Question: at which biaxial strain in the (001) plane does the mean nearest-neighbour distance of Sc4AlGaN6 (C2/m) reach 2.161 Å, within 0.001 Å? Calculations with PET-OMat-S in UPET 0.3.1 answer it. Runs are available only at 0, +0.8, +1.6 and +2.4 %.

Run 1 at +1.6 % gives 2.169 Å. The value is too high, and stretching a crystal usually moves its atoms apart. So 0 % comes next. It gives 2.153 Å. A straight line through the two latest runs meets the target at about +0.80 %. At +0.8 %, the nearest setting, the run gives 2.161 Å. This meets the target of 2.161 Å. No further runs.